Searching among crystals that contain nitrogen for a given minimum direct gap

Among 14 crystals that contain nitrogen, we look for one whose minimum direct gap is 0.785 eV, allowing 0.070 eV. Each candidate's minimum direct gap is calculated in turn using WC in FLEUR. The geometries were taken from an earlier relaxation with PBEsol, a method different from the one used here.

The mean atomic mass is already known for every candidate and is listed below:

```
candidate    structure  mean atomic mass (u)
Zr3N4            I-43d                  47.1
GaN        zinc blende                  41.9
GaAlN2             R3m                  31.2
SiGe5N8           R-3m                  35.9
ScGaN2             R3m                  35.7
Sc2AlInN4           Cm                  36.0
Y6ScInN8          C2/m                  50.3
Li4NCl            R-3m                  12.9
Y2In5N7           R-3m                  60.7
YSc3Ga3N7          R3m                  37.9
ScAlN2            R-3m                  25.0
Al2InN3           P3m1                  35.1
AlIn3N4          Pm-3m                  53.4
Sc2InN3           Immm                  41.1
```

Within crystals that contain nitrogen, those with a higher mean atomic mass have in earlier results mostly shown a smaller minimum direct gap, so the mean atomic mass serves as a guide when choosing among the candidates. The search starts with YSc3Ga3N7, for which the result is 1.264 eV. That is too high, so the next candidate should have a higher mean atomic mass: Zr3N4, with 47.1 u, which gives 0.779 eV. This is the crystal we were looking for, so the search ends here after two runs.